Which of 10 crystals of four elements has a maximum zone-centre phonon frequency without LO shift of 169.9 cm⁻¹, within 10.0 cm⁻¹? We calculate the maximum zone-centre phonon frequency without LO shift one candidate at a time with PET-OMat-S in UPET. We start from the mean atomic mass, already known for all candidates:

| candidate | mean atomic mass (u) |
|---|---|
| Y2Pd2BiSb (R3m) | 120.23 |
| BaCoSeO (Cmcm) | 72.81 |
| GaIn2SbN2 (Imm2) | 74.86 |
| Mn4GaCo2Si (P-4m2) | 54.43 |
| Mn6Ga2CN (P4/mmm) | 49.51 |
| ZrTi2NbSi4 (Cmmm) | 49.03 |
| Rb2HfCdSe4 (P-6m2) | 97.22 |
| LaCoPtSi2 (I-4m2) | 89.82 |
| YV3Mn3Ge6 (P6mm) | 64.79 |
| Ti2TaCoSi4 (Pmmm) | 55.99 |

We choose candidates using a trend from earlier results for crystals of four elements: where the mean atomic mass is higher, the maximum zone-centre phonon frequency without LO shift is mostly lower.

The first candidate is Ti2TaCoSi4, and its maximum zone-centre phonon frequency without LO shift comes out as 428.5 cm⁻¹.

Since the value is too high, we try LaCoPtSi2, which has a higher mean atomic mass (89.82 u). It gives 351.0 cm⁻¹.

The result is too high. Next comes Y2Pd2BiSb, whose mean atomic mass is higher at 120.23 u, and it yields 174.1 cm⁻¹.

This is the crystal we look for, and no further candidates are needed.